Calculations with PBE+D3(BJ) in the unnamed plane-wave code determine the biaxial strain in the (0001) plane at which the in-plane stress of ReMo3S8 (P-6m2) comes to 2.50 GPa, within 0.60 GPa. Runs are available only at -3, -1.5, +1.5 and +3 %.

The run at −1.5 % comes first and gives −3.33 GPa.

It is known that more stretching needs more tensile stress. The value so far being too low, +1.5 % was chosen next and gave 2.89 GPa.

The value is close enough to the target, so no further run is needed. The search took two runs.